## Search over biaxial strain in the (001) plane for the volume per atom of PtS (P4_2/mmc)

PtS (P4_2/mmc), volume per atom. Want 18.854 Å³, within 0.030 Å³. Will scan biaxial strain in the (001) plane. r2SCAN calculations in VASP 6.6.1. We can compute at -1.5, -0.75, 0, +0.75 and +1.5 % and at no other settings.

Initial setting -1.5 %. Got 18.341 Å³. -0.75 % is next, because stretching a crystal usually gives it more volume and the value so far is too low. It gives 18.508 Å³. From a straight line through the last two results: about +0.80 %. Nearest setting, +0.75 %, gives 18.846 Å³. This is within the tolerance of the target. The search ends.